Using LDA in VASP 6.6.1, we calculate the band gap of 14 crystals of space group Pmm2 one at a time until one reaches 2.716 eV, within 0.100 eV.

The table below gives the mean atomic mass of each candidate, which is already known.

| candidate | mean atomic mass (u) |
|---|---|
| AgPtMo2 | 123.7 |
| NaLiTa2O6 | 48.8 |
| ZrHf2NbO8 | 55.8 |
| Ti2TaCu6Pt3 | 103.6 |
| Hf3SiO8 | 57.6 |
| Mn3Pd | 67.8 |
| ZrSnPb2O6 | 72.0 |
| Cd4Te2SeS | 102.0 |
| RuWN2 | 78.2 |
| Si11Ge | 31.8 |
| BaSrZrTiO6 | 46.0 |
| NaLaTi2O6 | 35.4 |
| BaCaZr2O6 | 45.6 |
| Mn2CrGaN | 49.1 |

To decide which candidate to try, we rely on earlier results for crystals of space group Pmm2, in which those with a higher mean atomic mass mostly have a smaller band gap. For the first candidate, ZrSnPb2O6, the calculation gives 2.260 eV. Since the result is below the target, we turn to a crystal with a lower mean atomic mass, namely Hf3SiO8 (57.6 u). It gives 2.720 eV. This is the crystal we were looking for, so the search ends here after two runs.